This search looks among 15 crystals of space group Cmm2 for one whose density of states near the Fermi level is 1.61 states/eV per atom within 0.05 states/eV per atom, calculating candidates one by one with PBEsol in GPAW. The candidates and their volumes per atom, known from earlier calculations, are listed below.

| candidate | volume per atom (Å³) |
|---|---|
| NbAu3Te2S2 | 25.137 |
| Si5C3 | 12.243 |
| Co5Ir3 | 11.890 |
| Ta2W3Mo | 16.212 |
| NiWMo2 | 14.221 |
| Zr2V3W4Mo | 15.699 |
| Si5Sn2Pb | 25.329 |
| Si3Ge2SnC2 | 16.224 |
| Si4GeSn3 | 25.287 |
| Nb2WMo3 | 16.020 |
| TiTa3Mo4 | 16.208 |
| Cu5Ir3 | 12.653 |
| Ta2ReW3 | 16.080 |
| Ta2NbW3 | 16.549 |
| Ni5Ir3 | 11.907 |

Earlier results for crystals of space group Cmm2 show that those with a larger volume per atom mostly have a lower density of states near the Fermi level, and this guided the choice of candidates.

Starting with Si5Sn2Pb, the calculated density of states near the Fermi level is 0.09 states/eV per atom. To raise the result, we choose a crystal with a smaller volume per atom, Ni5Ir3 at 11.907 Å³, which gives 1.61 states/eV per atom. This is the crystal that was sought, and the search ends here.